The search covers 13 films that contain zinc for an ionisation energy of 6.22 eV, within 0.06 eV. Each candidate is run separately with PBE in VASP. Earlier calculations give the band gap of each candidate:

| candidate | crystal structure | film | band gap (eV) |
|---|---|---|---|
| ZnS(11-20) | P6_3mc | 7.7 Å | 2.586 |
| Zn2Cd3TeSe4(010) | Cm | 4.3 Å | 2.030 |
| MgZn3SeS3(11-20) | R3m | 9.9 Å | 2.289 |
| Mg4ZnS5(100) | C2/m | 10.6 Å | 1.222 |
| ZnWO4(010) | P2/c | 5.8 Å | 3.393 |
| MgZnO2(11-20) | R3m | 9.8 Å | 1.843 |
| ZnCdTe2(11-20) | P3m1 | 11.3 Å | 1.515 |
| MnZnTeO(11-20) | P3m1 | 7.8 Å | 0.778 |
| Zn3CdSe2S2(11-20) | P3m1 | 10.0 Å | 1.707 |
| ZnHgSeS(11-20) | P3m1 | 4.1 Å | 2.042 |
| CaZn2As2(10-11) | P-3m1 | 12.9 Å | 0.749 |
| ZnGeSeC(11-20) | R3m | 3.5 Å | 1.570 |
| Zn2Cd2Te3Se(11-20) | R3m | 4.4 Å | 2.018 |

Earlier results for films that contain zinc show that a larger band gap mostly goes with a higher ionisation energy, which guides the choice.

ZnWO4(010) comes first. Its ionisation energy is 7.37 eV. The result is too high. Next comes MgZn3SeS3(11-20), whose band gap is smaller (2.289 eV). It gives 5.90 eV. A straight line through the last two results puts the target at a band gap of about 2.529 eV. Of those left, ZnS(11-20) comes nearest (2.586 eV) and gives 6.20 eV. This is the crystal that was wanted, and the search ends.